Thickness of a film with (100) faces as a handle on the mean nearest-neighbour distance of NbMo (Cmmm)

Here's the question: at which thickness of a film with (100) faces does the mean nearest-neighbour distance of NbMo (Cmmm) reach 2.713 Å, to within 0.003 Å? We answer it with PBE calculations in Quantum ESPRESSO 7.5. Our options for the calculation are 6.5, 8.1, 9.7 and 11.3 Å. Any answer has to be one of these.

First we try 6.5 Å, which gives 2.647 Å. Look at where we started: an end of the range, and the value was already too low. Only one direction is left, so we go to 9.7 Å, which gives 2.704 Å.

Right direction, but not far enough yet. Next is 11.3 Å, further along, with 2.712 Å. Here the result is inside the tolerance, and the search is done after three runs.